The task is to find which of 12 crystals with the cubic Laves structure has a density of 7.6 g/cm³, to within 0.5 g/cm³. The density is calculated for one candidate at a time with SCAN in VASP 6.6.1.

For guidance, the mean atomic mass of each candidate, already known, is tabulated below.

\begin{tabular}{lr}
\hline
candidate & mean atomic mass (u) \\
\hline
CaPt2 & 143.4 \\
NbW2 & 153.5 \\
CaPd2 & 84.3 \\
ZrW2 & 153.0 \\
MgAl2 & 26.1 \\
Au2Pb & 200.4 \\
HfW2 & 182.1 \\
CaAl2 & 31.3 \\
LaRu2 & 113.7 \\
ZrV2 & 64.4 \\
LaMg2 & 62.5 \\
LaAl2 & 64.3 \\
\hline
\end{tabular}

Earlier results for crystals with the cubic Laves structure show that those with a higher mean atomic mass mostly have a higher density. This guides the choice of candidates. Starting with ZrV2, the density comes out at 6.6 g/cm³. The value falls short of the target. We therefore moved to CaPd2, whose mean atomic mass is higher at 84.3 u, and obtained 7.5 g/cm³. That identifies the crystal sought. The search is complete after two runs.